Goal for CdPbS2 (Cm): find the pressure that gives a lattice parameter a of 11.565 Å, to within 0.010 Å. Runs are done in VASP 6.6.1 at the r2SCAN+rVV10 level. The available settings are 0, 0.5, 1 and 1.5 GPa, and no others can be run.

At 0 GPa the result is 11.811 Å. Current value too high. As pressure usually shortens the lattice parameters, 1 GPa is the setting to try now. It gives 11.642 Å.

Straight-line estimate: 1.46 GPa. The run at 1.5 GPa, nearest to it, yields 11.571 Å. Target reached, and the search ends after three runs.